Volume per atom of LiPt2Sn (P6_3/mmc) as a function of biaxial strain in the (0001) plane

r2SCAN calculations with VASP 6.6.1 locate the biaxial strain in the (0001) plane giving LiPt2Sn (P6_3/mmc) a volume per atom of 17.874 Å³ (tolerance 0.020 Å³). Calculations are available only at -0.75, 0, +0.75 and +1.5 %.

Starting at +0.75 % gives 17.749 Å³.

The value is too low. Since stretching a crystal usually gives it more volume, the next setting is +1.5 %, which gives 17.872 Å³. The result lies within tolerance, so the search stops after two runs.